Finding the share of Al replaced by In that gives AlN (wurtzite) a chosen lattice parameter c

Let's find the share of Al replaced by In at which the lattice parameter c of AlN (wurtzite) hits 5.2419 Å, within 0.0400 Å. We use UPET 0.3.1 with PET-OMat-S for each run. The list of possible settings is short: 0, 25, 50, 75 and 100 %. Nothing outside that list can be run.

First we try 50 %. The result is 5.4180 Å. The value is above the target, and one point doesn't show us the direction. A second run at 25 % gives 5.2213 Å. Close enough, so no further runs are needed.